## Ni2Cu3 (C2/m): setting the in-plane stress by biaxial strain in the (001) plane

For Ni2Cu3 (C2/m), we search for the biaxial strain in the (001) plane that gives an in-plane stress of −2.22 GPa, with a tolerance of 0.40 GPa. The calculations use EAM in LAMMPS. Runs can only be done at the following settings: -2, -1, +1 and +2 %.

The first setting is +2 %, which gives 3.61 GPa. The result so far is too high. Since more stretching needs more tensile stress, the next run uses +1 %, which gives 1.99 GPa. A linear estimate from the last two runs points to about −1.6 %. We take −2 %, the closest available setting, and get −4.90 GPa. From the last two runs, a linear estimate puts the target at roughly −0.8 %. We run at −1 %, as close as we can get, and obtain −2.30 GPa. That falls within the tolerance, so the search is finished.